# Screening crystals that contain carbon by mean nearest-neighbour distance

We search 12 crystals that contain carbon for a mean nearest-neighbour distance of 2.13 Å within 0.01 Å, computing one candidate at a time with SevenNet-0 in SevenNet.

The mean atomic mass is known for all candidates and appears in the following table.

\begin{tabular}{lrr}
\hline
candidate & structure & mean atomic mass (u) \\
\hline
Nb2SiC & R-3m & 56 \\
CrWCN & I-4m2 & 65 \\
HfSnCO & R3m & 81 \\
Nb5CN4 & I4/m & 53 \\
Si5C & P-6m2 & 25 \\
ZrHf3C4 & Pm-3m & 84 \\
Ta2VC3 & Immm & 75 \\
Nb2Si2C3 & I4/mmm & 40 \\
TiSnPbC & P3m1 & 96 \\
Na2CuC2O6 & P2\_1/c & 21 \\
ScZnGaC2 & P-4m2 & 41 \\
Zr4P4C & I4/mmm & 56 \\
\hline
\end{tabular}

We pick candidates with a simple rule that holds for crystals that contain carbon: a higher mean atomic mass usually comes with a larger mean nearest-neighbour distance. You start with Nb5CN4, which gives 2.15 Å. Too high, so you choose Nb2Si2C3, whose mean atomic mass is lower at 40 u. The calculation gives 2.16 Å. The rule of thumb fails for Nb2Si2C3, whose result lies further from the target. Other factors besides the mean atomic mass matter, and the search continues. Since the value exceeds the target, Si5C comes next, with a lower mean atomic mass of 25 u. It gives 2.12 Å. The value is close enough to 2.13 Å, so this crystal is the answer.